The aim is to find the pressure at which Fe3Si (Fm-3m) has a density of states near the Fermi level of 0.746 states/eV per atom to within 0.007 states/eV per atom. Each run is a PBE calculation in VASP. Only 0, 5, 10 and 20 GPa can be used as settings for the runs.

We start at 5 GPa and obtain 0.771 states/eV per atom. The value is above the target. To see the direction of change, the next run is at 20 GPa, which gives 0.895 states/eV per atom. A linear estimate from the last two points gives about 2.0 GPa. The closest setting available, 0 GPa, gives 0.748 states/eV per atom. This meets the target within the tolerance, which ends the search.